How the biaxial strain in the (001) plane controls the phonon-limited electron mobility at 300 K in the strained plane of Zn2TeS (P-4m2)

For Zn2TeS (P-4m2), the phonon-limited electron mobility at 300 K in the strained plane depends on the biaxial strain in the (001) plane. The aim is a phonon-limited electron mobility at 300 K in the strained plane of 488.85 cm²/(V s), within 1.00 cm²/(V s). We calculate it with PBEsol in Quantum ESPRESSO. For the mobility, the bands were fitted to HSE06 in VASP, and the electron–phonon couplings come from a GGA in Quantum ESPRESSO. Runs are possible at 0, +1.2, +2.4 and +3.6 %, and at no other setting.

At 0 %, the starting point, the value is 503.82 cm²/(V s). The value from the first run is too high. That run used the outermost setting, so nothing lies further in that direction. We therefore turn to +2.4 %, and obtain 488.60 cm²/(V s). That value falls within the tolerance, and the search stops here.